The aim is to find the strain along [11-20] under uniaxial stress at which the uniaxial stress of Cs6Cl4O (R-3c) reaches 0.241 GPa, within 0.030 GPa. This is determined by calculations with PBEsol in the unnamed plane-wave code. Calculations are available only at the following settings: -1.6, -0.8, +0.8 and +1.6 %.

The first run, at +0.8 %, gives 0.133 GPa.

It is known that more stretching needs more tensile stress. As the value was too low, the search moved to +1.6 %, and the result was 0.260 GPa.

This lies within the tolerance of the target value, and the search ends here.